At which strain along [100] under uniaxial stress does the mean nearest-neighbour distance of GaInN2 (P-4m2) come to 2.014 Å, within 0.001 Å? We answered this with PBEsol calculations in VASP 6.6.1. Only -2, -1, 0, +1 and +2 % are available as settings for the runs.

At −2 %, the result is 2.006 Å.

It is known that stretching a crystal usually moves its atoms apart. The result so far was too low, so the next setting was 0 %. This gave 2.014 Å. This lies within the tolerance, which ends the search after two runs.